Selecting from crystals that contain cadmium by band gap

Among 14 crystals that contain cadmium, which one has a band gap of 3.38 eV (within 0.10 eV)? We compute candidates singly with PBEsol in GPAW 26.7.0.

We start from the formation energy of the candidates, which earlier calculations provide and the following table shows.

| candidate | structure | formation energy (eV/atom) |
|---|---|---|
| MgZnCd2F8 | Immm | -2.497 |
| Zn3CdO4 | Amm2 | -1.297 |
| Cd2Pb2SeS3 | P3m1 | -0.459 |
| Mg2Cd4Te5Se | Cm | -0.554 |
| MgCd5O6 | P31m | -1.280 |
| Zn4Cd2Hg2P4Br3Cl | Fmm2 | -0.391 |
| Li2CdAg3 | P-3m1 | -0.184 |
| CdSn4Se5 | I4/m | -0.438 |
| Cd7HgSe8 | Cm | -0.519 |
| MgCd3Se2S2 | Amm2 | -0.774 |
| Cd4Hg2Se5S | P3m1 | -0.459 |
| Zr10ZnCdPb6 | P-31m | -0.395 |
| CdSnTeSe | P3m1 | -0.305 |
| ZrCdF6 | R-3m | -2.661 |

For crystals that contain cadmium, earlier results link a higher formation energy mostly to a smaller band gap. We pick candidates with this in mind. Li2CdAg3 comes first. Its band gap is 0.00 eV. The result falls short of the target. Next comes MgZnCd2F8, whose formation energy is lower at -2.497 eV/atom, and it yields 3.34 eV. With this the target 3.38 eV is reached, and this crystal is our answer. The search uses two runs.